**The band gap across crystals that contain nitrogen and the choice of a candidate**

The task is to identify, among 10 crystals that contain nitrogen, a crystal whose band gap equals 2.197 eV within 0.100 eV. Calculations are performed with LDA+SOC in VASP 6.6.1 for one candidate at a time. The structures used here were not relaxed in the present calculations but had previously been relaxed with r2SCAN.

The table below gives the known mean atomic mass of all candidates.

```
candidate        mean atomic mass (u)
HfMnN2 (P3m1)                   65.36
Cd2SiGeN4 (I-4)                 47.70
Zr4CN2 (I-4m2)                  57.85
Hf4CN2 (I-4m2)                 107.71
Ca2SiGeN4 (I-4)                 29.61
Mg2SiGeN4 (I-4)                 25.67
Ba2SiGeN4 (I-4)                 53.93
Nb4MoCN4 (P3m1)                 53.56
W2N (P-31m)                    127.23
Sr2SiGeN4 (I-4)                 41.50
```

Since earlier results for crystals that contain nitrogen show a smaller band gap mostly accompanying a higher mean atomic mass, this relation serves as a guide in the search. The first candidate is Zr4CN2, for which the band gap comes out as 0.000 eV. Since the result lies below the target, we turn to a crystal with a lower mean atomic mass, namely Mg2SiGeN4 at 25.67 u. It gives 3.428 eV. The straight line through the last two results hits the target near 37.23 u in mean atomic mass. Of the crystals left, Sr2SiGeN4 is nearest, with 41.50 u. It comes out at 3.351 eV. This is too high, so the next candidate should have a higher mean atomic mass. We choose Ba2SiGeN4, whose mean atomic mass is 53.93 u, and obtain 2.239 eV. With this value inside the tolerance, the crystal sought has been found, and the search ends after four runs.